The question addressed here is which strain along [001] under uniaxial stress brings the transverse strain of GaIn5N6 (Cm) to 0.28 %, to within 0.05 %, and it is answered by a series of LDA calculations with Quantum ESPRESSO. Only the settings -1.6, -0.8, +0.8 and +1.6 % are admissible in the runs, which means that the search proceeds over these values alone.

The first run, at +0.8 %, gives -0.26 %.
As the current result is too low and a crystal that is stretched in one direction usually shrinks across it, the search continues on the side this indicates, with -0.8 %. That run gives 0.27 %.
The target of 0.28 % is thus met within the tolerance, which concludes the search.